### Finding a target longitudinal speed of sound among crystals that contain oxygen

Which of 10 crystals that contain oxygen has a longitudinal speed of sound of 4.306 km/s, within 0.100 km/s? The longitudinal speed of sound is calculated with rigid-ion Morse in LAMMPS 22 Jul 2025, one candidate at a time.

Values of the volume per atom for all candidates, known from earlier calculations, are given here.

<table>
<tr><th>candidate</th><th>structure</th><th>volume per atom (Å³)</th></tr>
<tr><td>Al2O3</td><td>C2/m</td><td>8.933</td></tr>
<tr><td>CoSnO3</td><td>R3c</td><td>11.238</td></tr>
<tr><td>SrCaO2</td><td>P4/nmm</td><td>15.317</td></tr>
<tr><td>Ba4Zr3SnO12</td><td>P4/mmm</td><td>14.607</td></tr>
<tr><td>CaO</td><td>rock salt</td><td>13.608</td></tr>
<tr><td>Mg2TiSiO6</td><td>R-3</td><td>9.906</td></tr>
<tr><td>Si2GeSnO8</td><td>P-1</td><td>9.454</td></tr>
<tr><td>ZnSiO3</td><td>R32</td><td>8.954</td></tr>
<tr><td>Ba4CaO5</td><td>I4/m</td><td>19.276</td></tr>
<tr><td>SiO2</td><td>P3_221</td><td>12.676</td></tr>
</table>

Earlier data on crystals that contain oxygen show a tendency that helps here. Those with a larger volume per atom mostly have a lower longitudinal speed of sound, and the next candidate is chosen accordingly.

We begin with CoSnO3. Its longitudinal speed of sound comes out as 6.728 km/s.

Because this is too high, we try SrCaO2, which has a larger volume per atom (15.317 Å³), and obtain 6.059 km/s.

That is too high, so the next candidate has a larger volume per atom: Ba4CaO5, with 19.276 Å³. It gives 4.299 km/s.

With this result the search is complete, and this is the crystal that was looked for.